Finding the biaxial strain in the (001) plane that gives Al3SbAsP (Cm) the wanted minimum direct gap

The question addressed here is at which biaxial strain in the (001) plane the minimum direct gap of Al3SbAsP (Cm) reaches 1.32 eV, within 0.01 eV, and calculations with GPAW at the r2SCAN+D3(BJ) level are used to answer it. Structural relaxation preceded the calculations and was performed with PBEsol. Only the settings 0, +1.5, +3 and +4.5 % are accessible to the calculations, which restricts the comparison to these points.

A calculation at 0 % provides the starting value of 1.17 eV.

A value that is too low at the very end of the range leaves only the settings on one side to be tried, and the search accordingly moved to +3 %, where the result was 1.31 eV. This value is within the tolerance of the target, so no further runs were needed, and the search was complete after two runs.